**Search among crystals of space group Cc for a target Young's modulus**

Using PET-OMAD-S in UPET, we calculate the Young's modulus of 9 crystals of space group Cc one by one until one reaches 30.5 GPa within 5.0 GPa.

The volume per atom of each candidate is known from earlier calculations:

\begin{tabular}{lr}
\hline
candidate & volume per atom (Å³) \\
\hline
Ag2HgSnTe3S & 30.448 \\
YScAlN3 & 13.508 \\
Sr2Hf2Pb2Bi & 29.173 \\
Al2S3 & 21.219 \\
Ga2S3 & 21.328 \\
BaSbCl & 35.932 \\
PdPt3Si2Ge2 & 15.429 \\
In2S3 & 25.476 \\
HfSiGeN4 & 11.398 \\
\hline
\end{tabular}

For crystals of space group Cc, earlier results link a larger volume per atom mostly to a lower Young's modulus. The next candidate is chosen accordingly.

We start with PdPt3Si2Ge2. Its Young's modulus comes out as 158.5 GPa.

The result is above the target, so the next candidate has a larger volume per atom. Ag2HgSnTe3S, at 30.448 Å³, gives 34.2 GPa.

That matches the target of 30.5 GPa, so this crystal is the one sought. The search ends after two runs.